Target: a lattice parameter c of 7.3434 Å for CaGa2 (P6_3/mmc), within 0.0070 Å, set by pressure. Runs use PBE in GPAW 26.7.0. Calculations are available only at 0, 0.5, 1 and 2 GPa.

At 0 GPa, the first result is 7.3791 Å. The current value is too high. It is known that pressure usually shortens the lattice parameters, so the search moves to 1 GPa and obtains 7.3056 Å. The last two runs, joined by a straight line, reach the target at about 0.49 GPa. The run at 0.5 GPa, the nearest setting, yields 7.3413 Å. The result is within the tolerance, so the search stops here, after three runs.